Using SevenNet-0 in SevenNet 0.13.0, we calculate the formation energy of 11 crystals of space group Imm2 that contain tin one by one until we find a formation energy of -0.634 eV/atom within 0.100 eV/atom. Before starting, it helps to collect what earlier calculations tell us about the volume per atom of each candidate:

```
candidate     volume per atom (Å³)
Si3GeSn2                     25.43
BaAl2SnO6                    11.48
Si2GeSnO8                     9.56
Si3Ge5Sn2                    24.63
In2Ag2Au3Sn2                 23.97
Si4Ge5Sn                     23.20
Zr2HfNi3Sn3                  19.34
SiSn                         27.28
Ti2NbSnO8                    11.62
Cd2SnTe2Se                   28.33
CuAuSn2                      21.57
```

Previous results for crystals of space group Imm2 that contain tin indicate that the formation energy is mostly higher when the volume per atom is larger. That helps us choose among the candidates.

1. Starting with Si3GeSn2, we find a formation energy of 0.112 eV/atom.
2. The value exceeds the target, so CuAuSn2, with a smaller volume per atom of 21.57 Å³, comes next and gives -0.111 eV/atom.
3. The linear estimate through the last two points is a volume per atom of about 12.52 Å³. We calculate Ti2NbSnO8, whose volume per atom of 11.62 Å³ is closest, and get -2.554 eV/atom.
4. From the last two results, a linear estimate gives a volume per atom of about 19.44 Å³. Among the crystals not yet calculated, Zr2HfNi3Sn3 is closest with 19.34 Å³. Its result is -0.653 eV/atom.

This is the crystal that meets the target of -0.634 eV/atom, so the search is complete.